Finding the strain along [010] under uniaxial stress that gives Ta3VN4O4 (Cm) a chosen uniaxial stress

We want to know at which strain along [010] under uniaxial stress the uniaxial stress of Ta3VN4O4 (Cm) reaches -5.36 GPa, within 0.70 GPa. We answer this with SevenNet-l3i5+D3(BJ) calculations in SevenNet. Runs are available at -3, -1.5, +1.5 and +3 % and at no other settings.

At -1.5 %, the starting point, the calculation yields -3.65 GPa. The value obtained so far is too high. Since more stretching needs more tensile stress, the next run uses -3 %, which gives -7.13 GPa. The search ends without a match. The target of -5.36 GPa falls between the results of -3 % and -1.5 %, which are adjacent among the available settings, yet neither comes within the tolerance. Of the two, -1.5 % is closer, at -3.65 GPa, and linear interpolation puts the target near -2.2 %.